We seek the pressure at which Ge4TeSe3 (R3m) has a lattice parameter c of 10.22 Å, to within 0.06 Å, and determine it with PET-OMAD-S calculations in UPET 0.3.1. We are restricted to the settings 0, 2, 4 and 8 GPa, since these are the only ones for which calculations can be run.

The search starts at 0 GPa, where the calculation gives 10.38 Å.

It helps here to recall that pressure usually shortens the lattice parameters. The value obtained so far is too high, so the next run uses 2 GPa, on the side this indicates, and yields 10.09 Å. No available setting reaches 10.22 Å within the tolerance. The target lies between the results for the neighbouring settings 0 GPa and 2 GPa, but neither result is close enough. The closer of the two is 2 GPa, with 10.09 Å. A straight line between the two results reaches the target at about 1.1 GPa.